At what strain along [0001] under uniaxial stress does Zn4TeSeS2 (P3m1) reach a transverse strain of 0.283 %, within 0.060 %? To find out, I run calculations with SevenNet-0+D3(BJ) in SevenNet. Runs are possible only at the following settings: -2, -1, +1 and +2 %.

I start at −2 %, which gives 0.617 %. The value so far is too high. Since a crystal that is stretched in one direction usually shrinks across it, the next run moves to −1 %, which gives 0.304 %. With 0.304 % at −1 %, the target of 0.283 % is met. The search used two runs.